**Finding a crystal with a target density among crystals of space group P2/m that contain oxygen**

Here we search among 11 crystals of space group P2/m that contain oxygen for a crystal with a density of 7.084 g/cm³, give or take 0.100 g/cm³. Each candidate is calculated separately with SevenNet-l3i5+D3(BJ) in SevenNet. To guide the search, we use the mean atomic mass, which is already known for every candidate and is listed in the following table.

| candidate | mean atomic mass (u) |
|---|---|
| TaVO5 | 45 |
| AgSbH4O4 | 30 |
| ZrTi3O8 | 30 |
| ScAlCu2O4 | 33 |
| AlInCu2O4 | 42 |
| AlGaCu2O4 | 36 |
| HfCd4SiO8 | 56 |
| TaSbO5 | 55 |
| Si2GeSnO8 | 31 |
| Si3GeO8 | 24 |
| GeSn3O8 | 46 |

To choose among the candidates, we rely on earlier results for crystals of space group P2/m that contain oxygen. In those, a higher mean atomic mass has mostly been accompanied by a higher density. A first calculation for Si2GeSnO8 gives 5.597 g/cm³. Since the result is too low, the next candidate should have a higher mean atomic mass. TaVO5, at 45 u, gives 5.772 g/cm³. The result is too low. Following our rule, we turn to HfCd4SiO8, which has a higher mean atomic mass of 56 u, and obtain 7.681 g/cm³. From a linear estimate based on the last two results, the target lies at a mean atomic mass of about 53 u. Among those left, TaSbO5 is nearest (55 u) and gives 6.520 g/cm³. This is where the search finishes, and it finishes without finding the crystal we wanted. From what we have learned so far, and following the rule behind the search, its mean atomic mass ought to fall between 55 u and 56 u. None of the remaining candidates has a mean atomic mass in that interval, so no further runs are needed. For reference, the best result came from TaSbO5, at 6.520 g/cm³.